**Searching crystals of space group R-3 for a given minimum direct gap**

Here the aim is to find, among 13 crystals of space group R-3, one with a minimum direct gap of 2.2 eV, within 0.1 eV. The calculations use LDA in CP2K and cover one candidate at a time. Earlier calculations give the formation energy for every candidate. They are listed below.

<table>
<tr><th>candidate</th><th>formation energy (eV/atom)</th></tr>
<tr><td>BiI3</td><td>-0.821</td></tr>
<tr><td>SbI3</td><td>-0.730</td></tr>
<tr><td>Al3InO6</td><td>-2.855</td></tr>
<tr><td>CaSnO3</td><td>-2.500</td></tr>
<tr><td>MgAg2C2O6</td><td>-1.467</td></tr>
<tr><td>Y2ScAlO6</td><td>-3.775</td></tr>
<tr><td>CdSnO3</td><td>-1.604</td></tr>
<tr><td>La2SnPbO6</td><td>-2.566</td></tr>
<tr><td>CaPbO3</td><td>-2.078</td></tr>
<tr><td>La2TiZnO6</td><td>-3.284</td></tr>
<tr><td>Na2MgC2O6</td><td>-2.091</td></tr>
<tr><td>MgGeS3</td><td>-0.758</td></tr>
<tr><td>CaGeO3</td><td>-2.568</td></tr>
</table>

For crystals of space group R-3, a higher formation energy mostly goes with a smaller minimum direct gap. The search uses this as a guide.

The first candidate is Na2MgC2O6. Its minimum direct gap comes out as 4.7 eV. The value is too high. So the search moves to a higher formation energy. The next candidate is MgGeS3 (-0.758 eV/atom), which gives 1.0 eV. A linear estimate from the last two results places the target near a formation energy of -1.190 eV/atom. The closest remaining candidate is MgAg2C2O6 (-1.467 eV/atom). It gives 1.5 eV. The result is too low. The next candidate is CaPbO3, with a lower formation energy of -2.078 eV/atom. It gives 2.1 eV. The value is close enough to 2.2 eV. This crystal is therefore the answer.